## A crystal with a chosen mean nearest-neighbour distance among crystals that contain germanium

Which of these 12 crystals that contain germanium comes to a mean nearest-neighbour distance of 2.427 Å, within 0.020 Å? Each is calculated in turn with PET-OMat-S using UPET 0.3.1.

The table below gives the known mean atomic mass of every candidate.

<table>
<tr><th>candidate</th><th>structure</th><th>mean atomic mass (u)</th></tr>
<tr><td>TiSiGe</td><td>P2</td><td>50</td></tr>
<tr><td>CoNi2Ge6</td><td>Immm</td><td>68</td></tr>
<tr><td>Ge8Te7S</td><td>Pmmm</td><td>94</td></tr>
<tr><td>GaCdGeH</td><td>P3m1</td><td>64</td></tr>
<tr><td>TaGe2</td><td>P6_222</td><td>109</td></tr>
<tr><td>Co3SiGe</td><td>Cmcm</td><td>56</td></tr>
<tr><td>Si3GeSn</td><td>Cm</td><td>55</td></tr>
<tr><td>CdGe2SnP4</td><td>I-4</td><td>63</td></tr>
<tr><td>Zr3Co3SiGe2</td><td>P-6</td><td>69</td></tr>
<tr><td>GeSnPb</td><td>Imm2</td><td>133</td></tr>
<tr><td>PdMoGe</td><td>P-62m</td><td>92</td></tr>
<tr><td>Si3Ge</td><td>R3</td><td>39</td></tr>
</table>

Previous work on crystals that contain germanium shows that their mean atomic masses and mean nearest-neighbour distances mostly increase together, which guides the selection. The first candidate is GeSnPb, with a mean nearest-neighbour distance of 2.758 Å. To lower the result, we choose PdMoGe, whose mean atomic mass of 92 u is lower. The calculation gives 2.523 Å. The last two results, joined by a straight line, reach the target at a mean atomic mass of about 75 u. Next comes Zr3Co3SiGe2, the closest left at 69 u, which gives 2.543 Å. Contrary to the expectation from its mean atomic mass, Zr3Co3SiGe2 is further from the target. We continue with this in mind. Since the value exceeds the target, Si3GeSn follows, with a lower mean atomic mass of 55 u. It yields 2.437 Å. The search stops here, since this crystal meets the requirement. It took four runs.